Which of these 10 crystals of space group C2/m has a longitudinal speed of sound of 9.54 km/s, within 0.10 km/s? To find out, I calculate the longitudinal speed of sound for one candidate at a time with SevenNet-l3i5 in SevenNet. For every candidate the mean atomic mass is already available, as shown in the following table.

| candidate | mean atomic mass (u) |
|---|---|
| ScTaPb2S6 | 83.3 |
| HfTiSn2O8 | 49.3 |
| HfWMo2N4 | 76.3 |
| Sc6AlN7 | 28.2 |
| AlIn6N7 | 58.1 |
| Al3GaCu4O8 | 33.3 |
| In3WMo2O12 | 50.7 |
| LaInCu2O4 | 55.6 |
| Rb2LuYMg8Sb8 | 80.2 |
| Co2Rh3Ru | 87.9 |

The choice was guided by earlier results for crystals of space group C2/m, where those with a higher mean atomic mass mostly had a lower longitudinal speed of sound.

The first calculation, for HfTiSn2O8, gave 6.79 km/s.

That is too low, so the next candidate has a lower mean atomic mass: Sc6AlN7, with 28.2 u. It gave 9.58 km/s.

Since that is close enough to 9.54 km/s, this crystal is the one the search was meant to find, and the search ends after two runs.